**The biaxial strain in the (010) plane at which SrTiAl2O6 (Imm2) reaches a given density**

For SrTiAl2O6 (Imm2), which biaxial strain in the (010) plane gives a density of 4.683 g/cm³, within 0.007 g/cm³? Each run is a MACE-MPA-0 calculation in MACE. The calculations can be done at -3, -2, -1 and 0 % and at no other setting.

The search begins at 0 %, with a result of 4.551 g/cm³. Because stretching a crystal usually lowers its density and the current value is too low, the next setting to try is −2 %. This yields 4.641 g/cm³. By a linear estimate the target lies near −2.9 %. The nearest setting available is −3 %. Result: 4.682 g/cm³. That meets the tolerance, and the search stops after three runs.